Which of 10 crystals that contain hafnium has a band gap of 2.6 eV, within 0.1 eV? The band gap is calculated with PBE in CP2K, one candidate at a time.

For each candidate, the mean nearest-neighbour distance is already known from earlier calculations and is given below.

| candidate | structure | mean nearest-neighbour distance (Å) |
|---|---|---|
| SrMgHfTiO6 | Pmmm | 2.138 |
| HfGeO3 | Amm2 | 1.968 |
| HfTaSiGe | Pmmm | 2.663 |
| HfGeSn2N4 | Cm | 2.012 |
| ZrHf3N4 | C2/m | 2.247 |
| HfTaC2 | Pm | 2.249 |
| HfSnSe4 | R-3m | 2.804 |
| HfSi2N4 | I-42d | 1.793 |
| HfGeO3 | cubic perovskite | 2.208 |
| BaSr2Hf3O9 | P4/mmm | 2.237 |

Since earlier results for crystals that contain hafnium show that those with a larger mean nearest-neighbour distance mostly have a smaller band gap, the mean nearest-neighbour distance of each candidate offered a guide to where its band gap would lie.

The first candidate is HfTaSiGe, and its band gap comes out as 0.0 eV.

This is too low, so a crystal with a smaller mean nearest-neighbour distance is next: SrMgHfTiO6, whose mean nearest-neighbour distance is 2.138 Å. It gives 2.0 eV.

The last two results, joined by a straight line, point to a mean nearest-neighbour distance of about 1.980 Å. Running HfGeO3 (Amm2) (1.968 Å), the nearest remaining, gives 2.6 eV.

This crystal is the one that was looked for, and the search ends after three runs.